This section searches 13 crystals of three elements for one whose minimum direct gap is 3.52 eV, within 0.10 eV. Each candidate is calculated in turn with PBEsol in VASP. Structural relaxation had been done earlier, with PBE. The table below gives the known mean atomic mass of each candidate.

```
candidate  structure  mean atomic mass (u)
Al2In3P5         R3m                  55.3
ScNbO4        I4_1/a                  33.6
AlGa2As3        P3m1                  65.2
Mg4Bi2O9       P-3c1                  43.9
SiGeO4          Cmmm                  27.5
YAlO3           C2/m                  32.8
Ga5AsP4          R3m                  54.7
CaCO3           Pnma                  20.0
AlGaS3          C2/m                  38.6
Hf3TiO8         Amm2                  59.3
ZnWO4           P2/c                  52.2
CuAgCl2         P3m1                  60.6
HfTiO4         I-4m2                  48.4
```

Since earlier results for crystals of three elements show that those with a higher mean atomic mass mostly have a smaller minimum direct gap, the mean atomic mass of each candidate offered a guide to where its minimum direct gap would lie. The search starts with AlGa2As3, which gives a minimum direct gap of 0.41 eV. This is below the target, and ScNbO4 is chosen next for its lower mean atomic mass of 33.6 u. It yields 3.54 eV. The search ends here, as this crystal is the one that was looked for.